The question addressed here is at which biaxial strain in its plane the minimum direct gap of WMo3S8 (single layer) reaches 1.58 eV, within 0.02 eV. It is answered by GFN1-xTB calculations in tblite. Calculations can be carried out only at 0, +0.8, +1.6 and +3.2 %.

A first calculation at +3.2 % gives 1.21 eV.

The search began at an extreme of the available settings. The value obtained there was too low, which leaves only settings on one side. Of these, +1.6 % is taken next and gives 1.38 eV.

The straight line through the two most recent results meets the target at roughly -0.28 %. At 0 %, the nearest setting that can be used, the calculation gives 1.58 eV.

With this result inside the tolerance, the search ends.